Target for this series: a static permittivity of 42 for BaTiO3 (R3m), within 1, by adjusting the biaxial strain in the (0001) plane. Calculations are done with PBEsol in VASP. No settings other than 0, +1.5, +3 and +4.5 % could be computed in this series.

A first calculation was made at 0 %. It gave 50. Because the first run was made at the extreme setting and its result was too high, the search can proceed in one direction only. The run at +3 % followed and gave 35.

A straight line through the last two runs reaches the target at about +1.6 %. The nearest available setting, +1.5 %, gave 42. This result falls within the accepted tolerance around the target of 42. No further setting was tested.